For SnS2 (Fd-3m), the pressure is to be found at which the density equals 4.631 g/cm³ within 0.010 g/cm³. To this end, a series of calculations is performed in UPET with PET-MAD-S 1.6+D3(BJ). Runs were possible at 0, 1, 2 and 3 GPa only, and the discussion below is confined to these settings.

Beginning at 0 GPa, the first run returns 4.388 g/cm³. At 1 GPa, the calculation gives 4.475 g/cm³. This setting was selected because the preceding value was too low and because pressure raises the density.

From the last two runs, a linear estimate gives about 2.8 GPa. Of the available settings, 3 GPa lies closest, and it yields 4.636 g/cm³. This lies within the tolerance, and the search therefore ends after three runs.